### SrSnO3 (I4/mcm): adjusting the share of Sr replaced by Ba to set the volume per atom

Runs with PBE in the unnamed code were used to locate the share of Sr replaced by Ba at which the volume per atom of SrSnO3 (I4/mcm) equals 14.45 Å³ to within 0.04 Å³. We can run the calculations at 0, 25, 75 and 100 % and at no other setting.

I started at 100 %, which gives 14.56 Å³. The first result, taken at the outermost setting, exceeded the target. The search can only move one way from there, so 25 % followed, giving 13.94 Å³. Drawing a straight line through the last two results gives roughly 87 %. The next run is at 75 %, the nearest available setting, and gives 14.38 Å³. The search ends without a match. The results for 75 % and 100 %, which are adjacent settings, bracket 14.45 Å³, yet both miss the tolerance. Best is 75 % with 14.38 Å³, and interpolating linearly gives about 85 %.